This section follows a search through 14 crystals that contain lead for a minimum direct gap of 1.49 eV, with a tolerance of 0.06 eV, where each candidate was calculated in turn with LDA in GPAW. The calculations start from structures that had already been relaxed with rev-vdW-DF2.

Each candidate's mean atomic mass, available before the search, appears in the table below.

| candidate | structure | mean atomic mass (u) |
|---|---|---|
| ZnPbSe2 | P-6m2 | 107.6 |
| SnPbTe2 | Pmn2_1 | 145.3 |
| MgPbSe2 | P3m1 | 97.4 |
| PbSnS2 | Pmn2_1 | 97.5 |
| HgPbS2 | R3m | 118.0 |
| Pb4TeSeS2 | Pmm2 | 137.4 |
| SnPbSeC | R3m | 104.2 |
| BePbF4 | Pnma | 48.7 |
| SnPbI2Br2 | Pm | 123.3 |
| ZnPbTe2 | P-6m2 | 131.9 |
| SnPbO2 | Cm | 89.5 |
| ZnPbSeS | P-6m2 | 95.9 |
| ZnPbO2 | P4mm | 76.1 |
| SnPbTeS | Amm2 | 121.4 |

Since earlier results for crystals that contain lead mostly pair a higher mean atomic mass with a smaller minimum direct gap, candidates were chosen with this in mind.

1. The search begins with SnPbTeS, which gives a minimum direct gap of 0.51 eV.
2. As the result falls short of the target, PbSnS2, with a lower mean atomic mass of 97.5 u, is calculated next and gives 0.96 eV.
3. A straight line through the last two results puts the target at a mean atomic mass of about 69.4 u. Of the candidates left, ZnPbO2 comes nearest, at 76.1 u, and it gives 1.79 eV.
4. A linear estimate based on the last two results suggests a mean atomic mass of about 83.8 u. The nearest remaining candidate is SnPbO2, at 89.5 u, with a result of 1.48 eV.

This crystal meets the target within the tolerance and ends the search.